We want the share of Ga replaced by In at which the volume per atom of Al2Ga3Sb4As (Imm2) comes to 29.8 Å³, give or take 0.2 Å³. Calculations with PET-OMAD-S in UPET should tell us. The settings available for runs are 0, 33.3, 66.7, 83.3 and 100 %, and only those.

First up is 83.3 %, giving 30.3 Å³.

Too high so far. One run is not enough to know which way to go, so a second one at 66.7 % follows, giving 29.7 Å³. The search ends here, since this is within the tolerance. Total: two runs.